# Searching among crystals that contain cobalt for a target mean nearest-neighbour distance

To find the crystal among 11 crystals that contain cobalt whose mean nearest-neighbour distance is 2.523 Å, within 0.010 Å, the candidates were calculated one by one with VASP 6.6.1 at the optB86b-vdW level.

Each candidate is listed below together with its mean atomic mass, which was known in advance.

```
candidate           mean atomic mass (u)
CoCuSn8 (C222)                       107
TiCo (R-3m)                           53
MnFeCo6 (P4/mmm)                      58
Cr2TlCo (Heusler)                     92
Co2NiSn (P4/mmm)                      74
CoRuMo2 (P4/mmm)                      88
Fe3CoNi5Pd3 (Pmm2)                    70
RbCoF3 (P4/mmm)                       40
MnCo5Pt2 (I4/mmm)                     92
Mn2Co (Fmmm)                          56
CoNiPdPt (Pmmm)                      105
```

For crystals that contain cobalt, earlier results indicate that a higher mean atomic mass usually goes together with a larger mean nearest-neighbour distance. This helped in deciding which candidate to try.

The first candidate is Mn2Co, whose mean nearest-neighbour distance comes out as 2.382 Å.

Since the result is too low, I chose a crystal with a higher mean atomic mass next, namely Co2NiSn (74 u), and it gives 2.607 Å.

A linear estimate from the last two results places the target near a mean atomic mass of 67 u. Among the candidates left, Fe3CoNi5Pd3 is closest at 70 u, and its result is 2.523 Å.

This value is sufficiently close to the target, so this crystal is the one the search was aiming for.